## Biaxial strain in the (001) plane as a control parameter for the density of La2ScAlO6 (I4/m)

The aim was to identify the biaxial strain in the (001) plane at which La2ScAlO6 (I4/m) has a density of 6.175 g/cm³, within 0.010 g/cm³. To this end, PBEsol calculations were carried out with VASP. Runs can be performed only at the settings -0.8, 0, +0.8 and +1.6 %, and no intermediate values are accessible.

The first calculation, performed at 0 %, yielded 6.246 g/cm³. The value obtained so far was too high. Since stretching a crystal usually lowers its density, the search moved to +0.8 %, which gave 6.178 g/cm³. This result agrees with the target within the tolerance, so that no further runs were required.